The task is to find, among 11 crystals of space group P6_3/mmc, one whose density is 6.5 g/cm³ within 0.2 g/cm³. Candidates are calculated one by one with LDA, using VASP 6.6.1.

Already available for all candidates is the mean atomic mass, listed in the following table.

| candidate | mean atomic mass (u) |
|---|---|
| NaF | 21 |
| ReB2 | 69 |
| Ti3Sn | 66 |
| Na3Bi | 69 |
| AlN | 20 |
| ScHO2 | 19 |
| Mg | 24 |
| Ti2Sn | 71 |
| V2AlC | 35 |
| GaO | 43 |
| Si | 28 |

For crystals of space group P6_3/mmc, earlier results link a higher mean atomic mass to a higher density in most cases. The choice of the next candidate follows this rule.

1. For ReB2, the first candidate, the calculation gives 12.9 g/cm³.
2. Since the value exceeds the target, the search moves to Mg, whose mean atomic mass of 24 u is lower. Its result is 1.9 g/cm³.
3. According to a straight line through the two most recent results, the target corresponds to a mean atomic mass of about 43 u. Of the crystals not yet calculated, GaO, with 43 u, lies nearest, and it gives 5.8 g/cm³.
4. With the last value too low, Ti3Sn is taken next, as its mean atomic mass (66 u) is higher. The calculation yields 6.5 g/cm³.

The crystal sought is therefore this one, found within the tolerance of the target after four runs.